The question here is the thickness of a film with (11-20) faces at which the electron affinity of MgZnO2 (R3m) comes to 3.38 eV, within 0.01 eV. It is answered by calculations with PBEsol in SIESTA. The crystal structures had been relaxed beforehand with r2SCAN. Calculations can be done at 4.9, 6.5, 8.1 and 9.7 Å and at no other setting.

At 6.5 Å, the first run gives 3.27 eV. With the value too low and the direction unknown after one run, the next run is at 9.7 Å. It yields 3.38 eV. This agrees with 3.38 eV to within the tolerance, and the search is complete.